**Search for a specified band gap among crystals of two elements**

Among 10 crystals of two elements, a crystal with a band gap of 4.15 eV within 0.20 eV is sought. The band gap is obtained for one candidate after another from LDA calculations in Quantum ESPRESSO 7.5. All crystal structures had been relaxed with PBE before the present calculations were made.

For all candidates, the mean atomic mass is available in advance, as given in the following table.

| candidate | structure | mean atomic mass (u) |
|---|---|---|
| GeO2 | Pbcn | 34.9 |
| Si3Sn | P3m1 | 50.7 |
| Al2O3 | C2/m | 20.4 |
| ZrO2 | Pbcn | 41.1 |
| Si3N4 | P6_3/m | 20.0 |
| IrRu4 | P-3m1 | 119.3 |
| GaSe | NiAs type | 74.3 |
| Zr3N4 | I-43d | 47.1 |
| SnC | wurtzite | 65.4 |
| Au2Pt | I4/mmm | 196.3 |

Within crystals of two elements, earlier results show a smaller band gap for most of those with a higher mean atomic mass. This serves as a guide in choosing among the candidates.

The first candidate is Zr3N4, whose band gap comes out as 1.43 eV. The result lies below the target, so Si3N4 is taken next because of its lower mean atomic mass of 20.0 u. It gives 4.08 eV. The search is therefore complete, with this crystal as the result after two runs.